**Identifying, among crystals of space group Pm-3m, a crystal of given density**

Which of 14 crystals of space group Pm-3m has a density of 14.05 g/cm³, within 0.60 g/cm³, is determined by calculating the density of one candidate at a time with revPBE in VASP.

The mean atomic mass of each candidate is already known and is listed below.

```
candidate  mean atomic mass (u)
W                           184
Ge                           73
Ta                          181
Na                           23
Se                           79
Te                          128
Y                            89
Pt                          195
Sc                           45
V                            51
K                            39
Ag                          108
In                          115
Nb                           93
```

Within crystals of space group Pm-3m, earlier results associate a higher mean atomic mass mostly with a higher density, which guides the choice. The search begins with Na, which gives 0.90 g/cm³. As the result lies below the target, Ta is chosen next for its higher mean atomic mass of 181 u. It yields 14.36 g/cm³. The result agrees with the target of 14.05 g/cm³ within the tolerance, and this crystal is therefore the one that was sought.